We seek the biaxial strain in its plane at which PbI2 (single layer) attains a band gap of 2.46 eV to within 0.01 eV, determining it through PBEsol calculations in GPAW. In practice this question can only be addressed at -1, 0, +1 and +2 %, since these are the only settings at which runs are possible.

The opening run is made at 0 % and returns 2.43 eV.

Being too low, the value calls for a second run to find the direction, and at −1 % this yields 2.47 eV.

As this result falls within the tolerance around the target of 2.46 eV, the search stopped at this point.